## Finding a target minimum direct gap within crystals that contain magnesium

One candidate at a time, PBE calculations in FLEUR give the minimum direct gap of 11 crystals that contain magnesium until one reaches 0.412 eV, within 0.100 eV. Structures come from an earlier relaxation with LDA. Already at hand is the mean atomic mass of every candidate:

```
candidate,structure,mean atomic mass (u)
MgCdSe2,P3m1,73.7
MgO,P4_2/mnm,20.2
MgHgS2,R3m,72.3
MgO,Pm-3n,20.2
MgO,P6_3/mmc,20.2
Mg2SeS,R3m,39.9
KMgSb,P4/nmm,61.7
MgO,zinc blende,20.2
MgZn3O4,P3m1,35.6
MgHgSe2,P3m1,95.7
Mg3ZnO4,R-3m,25.3
```

The choice rests on earlier results for crystals that contain magnesium. There, the minimum direct gap is mostly smaller where the mean atomic mass is higher.

To begin, Mg3ZnO4 was calculated. It gives 3.661 eV. Too high. A crystal with a higher mean atomic mass comes next: MgHgSe2, at 95.7 u. It gives 0.390 eV. With this result, the crystal sought is identified.